## Picking a crystal with a set formation energy from crystals of space group Pmm2

The aim is to find, among 10 crystals of space group Pmm2, a crystal with a formation energy of -0.88 eV/atom within 0.10 eV/atom. Candidates are calculated one after another with SevenNet-0 in SevenNet. Earlier calculations give the mean nearest-neighbour distance for every candidate, as shown in the table.

```
candidate    mean nearest-neighbour distance (Å)
TaSn2BiO6                                  2.062
NbVN2                                      2.160
K2TaNbO6                                   2.115
MnFeCo2Pt4                                 2.586
Zn8Te3Se3S2                                2.511
LiHf2AlO6                                  1.975
NiIrSi2                                    2.379
Ca2LaNbO6                                  2.067
Al6Ni3Rh2Ru                                2.536
Li3Ag3Sn2                                  2.859
```

For crystals of space group Pmm2, earlier results suggest that the mean nearest-neighbour distance and the formation energy tend to rise together. Candidates with a larger mean nearest-neighbour distance are therefore expected to have a higher formation energy. First in line is Zn8Te3Se3S2, with a calculated value of -0.44 eV/atom. The result lies above the target. The next candidate therefore has a smaller mean nearest-neighbour distance: NiIrSi2, at 2.379 Å, which gives -0.57 eV/atom. A linear estimate based on the last two results points to a mean nearest-neighbour distance of about 2.064 Å, and TaSn2BiO6, the nearest remaining candidate at 2.062 Å, yields -1.73 eV/atom. Too low. A larger mean nearest-neighbour distance should help, so NbVN2 (2.160 Å) comes next and yields -0.89 eV/atom. The result is close enough to -0.88 eV/atom, so this crystal is the one the search was looking for.